SCAN calculations in VASP locate the pressure that gives MnNi (CsCl type) a density of 8.12 g/cm³, within 0.03 g/cm³. We can run calculations only at 0, 5, 10 and 15 GPa.

At 0 GPa, the first run yields 7.68 g/cm³. The current result is too low, and pressure raises the density. The search therefore tries 5 GPa next and obtains 7.92 g/cm³. From the last two runs, a linear estimate gives about 9.2 GPa. The closest setting is 10 GPa, and it gives 8.11 g/cm³. That meets the target of 8.12 g/cm³ within the tolerance, and the search stops.